Adjusting the biaxial strain in the (0001) plane to reach a wanted volume per atom in CdBr2 (R-3m)

Exercise: find the biaxial strain in the (0001) plane for which the volume per atom of CdBr2 (R-3m) equals 29.64 Å³ to within 0.06 Å³. We use PET-OMat-S+D3(BJ), as implemented in UPET. The calculations are limited to the settings -1.2, 0, +1.2 and +2.4 %.

The first run is at 0 %. It gives 29.20 Å³. Physics helps here: stretching a crystal usually gives it more volume. The current value is too low. So we move to +1.2 %. Its result is 29.66 Å³. This is within the tolerance. The search ends here.